## Picking one of the point defects in crystals that contain antimony by its change in volume per atom

Among 12 point defects in crystals that contain antimony, find one with a change in volume per atom of 1.4 % (tolerance 0.2 %). Calculations: SCAN in VASP, one candidate per run. The distance to the site's neighbours of every candidate is already known from previous calculations:

```
candidate      crystal structure                                         defect  mean distance to neighbours (Å)
LiSb                      P4/mmm                     Au-doped, cell of 32 atoms                             3.07
Al2Ga4SbAs5                 P3m1                                         25% Be                             2.35
BaCa2SbN                  P4/mmm                                          25% O                             2.60
InSb                       I-4m2  25% Sn, +1% biaxial strain in the (001) plane                             2.90
In3SbAs2                   I-4m2                     Te-doped, cell of 30 atoms                             2.90
GeSnSb2Te3Se2                 Cm                                         25% Pb                             3.10
Ga6InSb5As2                  R3m                                       16.7% Cd                             2.78
AlSb                 zinc blende                                         25% Pb                             2.94
Al4Sb3P                       Cm                                       16.7% Te                             2.73
Zr2CuSb3                   P-4m2                                       16.7% Si                             2.69
In4Sb3N                    P-4m2                                         25% Cd                             2.36
AlIn2SbAs2                  P3m1                     Hg-doped, cell of 24 atoms                             2.71
```

The choice uses a trend from earlier results for point defects in crystals that contain antimony: where the distance to the site's neighbours is larger, the change in volume per atom is mostly larger too. First up: Zr2CuSb3 with 16.7% Si, giving -1.1 %. Too low. A larger distance to the site's neighbours should help, so the next candidate is InSb with 25% Sn, with a distance to the site's neighbours of 2.90 Å. It gives 2.6 %. A linear estimate from the last two points gives a distance to the site's neighbours of about 2.83 Å. Ga6InSb5As2 with 16.7% Cd (2.78 Å) is nearest and gives 1.5 %. That is the one, so no further candidates need to be checked.